### Minimum direct gap of crystals of space group Pmn2_1 that contain sulfur: search for a target value

This search looked among 11 crystals of space group Pmn2_1 that contain sulfur for one with a minimum direct gap of 0.536 eV, within 0.050 eV, calculating one candidate after another with rev-vdW-DF2 in VASP. The candidates, with their formation energy from earlier calculations, were as follows.

```
candidate  formation energy (eV/atom)
SiPbS2F2                      -1.5042
MgSnTeS                       -0.8194
GeSnSeS                       -0.4247
PbSnS2                        -0.6104
CdSe4S                         0.0296
Mo2TeS3                       -0.8172
GeSnS2                        -0.4898
SiSnS2F2                      -1.4677
GePbSeS                       -0.4409
Pb2SeS                        -0.6077
W2Se3S                        -0.6515
```

The candidates were ordered using earlier results for crystals of space group Pmn2_1 that contain sulfur: in those, a higher formation energy mostly meant a smaller minimum direct gap.

The calculation for GeSnS2, taken first, gave 1.142 eV. The result was too high. Next came CdSe4S, with a higher formation energy of 0.0296 eV/atom, which gave 0.506 eV. This was the crystal that was sought, and the search stopped after two runs.